This search looks for the biaxial strain in the (110) plane at which the density of KLaSn2O6 (P4/mmm) equals 6.116 g/cm³, with a tolerance of 0.010 g/cm³. The calculations are done with PET-OMat-S in UPET. No setting other than -1, 0, +1 and +2 % is available for a run.

Starting at -1 %, the calculation returns 6.194 g/cm³.

The value so far is too high. Since stretching a crystal usually lowers its density, the next setting is 0 %. It gives 6.113 g/cm³.

The target was 6.116 g/cm³. This result is within the tolerance, so no further run is needed.